**Finding the biaxial strain in the (0001) plane that gives Sc3Al2N5 (R-3m) the wanted minimum direct gap**

The task here is to find the biaxial strain in the (0001) plane at which Sc3Al2N5 (R-3m) has a minimum direct gap of 1.67 eV, allowing 0.01 eV either way. The calculations use PBE in CP2K. The settings at which I am able to carry out runs are 0, +0.8, +1.6 and +2.4 %.

I start with a run at 0 % and obtain 1.54 eV. My first run used a setting at the end of the range, and its value came out too low. Only settings on one side remain, so I try +0.8 % next, which gives 1.61 eV. Fitting a straight line through the two latest runs, I estimate +1.49 %. At +1.6 %, the closest setting available, the value is 1.66 eV. This is within the tolerance, so the search ends here.